Which of the crystals that contain tin has the wanted formation energy

Among 12 crystals that contain tin, which one has a formation energy of -2.1381 eV/atom (within 0.0900 eV/atom)? We compute candidates singly with RPBE in VASP 6.6.1. We start from the volume per atom of the candidates, which earlier calculations provide and the following table shows.

```
candidate         structure  volume per atom (Å³)
Ge2SnO6                C222                 19.13
ZrHfSn2O6            P4/mmm                 14.63
SnO2                 rutile                 12.86
Si22GeSn                 P1                 21.46
ZrSnO3     cubic perovskite                 14.81
BeCdSn2P4               I-4                 23.61
Pd3Sn            Cu3Au type                 16.87
Si3Ge3Sn2              P3m1                 26.02
CdSnP2                I-42d                 27.05
Ni4Si3Sn                 R3                 13.25
NiCuSn2                Pnnm                 18.80
HfRuSn2O6            P4/mmm                 13.59
```

Earlier results on crystals that contain tin guide the search. In that group, crystals whose volume per atom is larger mostly have a higher formation energy.

A first calculation for Ge2SnO6 yields -1.3641 eV/atom. We need a smaller volume per atom and take ZrHfSn2O6, with 14.63 Å³. It returns -2.2303 eV/atom. A straight line through the last two results places the target at a volume per atom of about 15.11 Å³. Among the remaining candidates, ZrSnO3 comes nearest, with 14.81 Å³, and gives -2.1827 eV/atom. With this the target -2.1381 eV/atom is reached, and this crystal is our answer. The search uses three runs.